Which of these 12 crystals of space group R32 reaches a formation energy of −3.378 eV/atom within 0.100 eV/atom? Running them in turn with PBEsol in GPAW. Each candidate's mean atomic mass is already available. Here it is.

| candidate | mean atomic mass (u) |
|---|---|
| CaCeFe2O6 | 38.79 |
| CaSc2ZrO6 | 31.72 |
| LaYAl2O6 | 37.78 |
| BaSc2ZrO6 | 41.45 |
| ZrAl2PbO6 | 44.84 |
| Pb5As | 185.15 |
| BaNbAl2O6 | 38.02 |
| Ta3Nb3Al2 | 109.44 |
| Cu2Pt | 107.39 |
| Ni6BiSb5 | 97.49 |
| AlInO3 | 37.96 |
| Nb3Cr3Si2 | 61.36 |

We pick using a trend seen before in crystals of space group R32. Those with a higher mean atomic mass mostly have a higher formation energy. The trend is not assumed beyond crystals of space group R32. BaSc2ZrO6 first. Result: −3.260 eV/atom. The value is too high. With a lower mean atomic mass of 37.78 u, LaYAl2O6 is next and gives −3.369 eV/atom. The crystal we looked for is found. The search ends.